Matching a target volume per atom within a set of crystals that contain sulfur

Which of 13 crystals that contain sulfur has a volume per atom of 13.1 Å³, within 0.6 Å³? Candidates are calculated one after another with SevenNet-0, run in SevenNet. Listed below is the mean atomic mass of each candidate, known beforehand.

| candidate | structure | mean atomic mass (u) |
|---|---|---|
| TaS | NiAs type | 106.5 |
| Cu2SeSO8 | Amm2 | 30.5 |
| YTlS2 | R-3m | 89.4 |
| Sc2SO2 | I4/mmm | 30.8 |
| Sn2Pb3Se3S2 | R-3m | 116.0 |
| CaCdS2O8 | Amm2 | 28.7 |
| VS | NiAs type | 41.5 |
| CaSnSO2 | P4/mmm | 44.6 |
| Nd2SO2 | P-3m1 | 70.5 |
| Zn3Se2S | P3m1 | 64.4 |
| MgCd4HgSe4S2 | Cm | 87.9 |
| Mg4Se3S | P-43m | 45.8 |
| MgCd4Se2S3 | Cm | 72.8 |

Among crystals that contain sulfur, a higher mean atomic mass has mostly gone with a larger volume per atom in earlier results. The choice is guided by this. The search starts with YTlS2, for which a volume per atom of 26.7 Å³ is obtained. To bring the result down, CaCdS2O8 is calculated next, with a lower mean atomic mass of 28.7 u. It gives 13.0 Å³. This crystal matches the target, so the search is stopped. Total: two runs.